Using PBEsol in GPAW, we calculate the substitution energy of 11 tungsten-doped crystals one by one until we find a value within 0.1 eV of 4.6 eV.

Previous calculations provide the change in volume per atom for every candidate:

```
candidate  crystal structure                     defect  change in volume (%)
MoC                  WC type  W-doped, cell of 36 atoms                   0.1
Zr2SeC                  R-3m  W-doped, cell of 28 atoms                  -1.2
NaGa4                 I4/mmm  W-doped, cell of 25 atoms                   1.4
SrScB4C4                P4/m  W-doped, cell of 40 atoms                  -2.2
ScTaC2                  R-3m  W-doped, cell of 28 atoms                  -0.8
TiTaC2                  R-3m  W-doped, cell of 28 atoms                   0.0
TaNbC2                 P-6m2  W-doped, cell of 32 atoms                  -0.5
ZrHfCN                   R3m  W-doped, cell of 28 atoms                  -1.4
ZrMo2            cubic Laves  W-doped, cell of 24 atoms                   0.1
ZrCu4Ag                F-43m  W-doped, cell of 24 atoms                  -1.7
Zr3Hf               P6_3/mmc  W-doped, cell of 24 atoms                  -1.6
```

We rely on a trend seen earlier for tungsten-doped crystals: where the change in volume per atom is larger, the substitution energy is mostly lower. This helps decide which candidate comes next.

We start with W-doped TiTaC2. It gives 1.9 eV.

That is below the target, so the next candidate should have a smaller change in volume per atom: W-doped SrScB4C4, whose change in volume per atom is -2.2 %. It gives 4.6 eV.

That meets the requirement, and this crystal is the one the search was after. The search took two runs.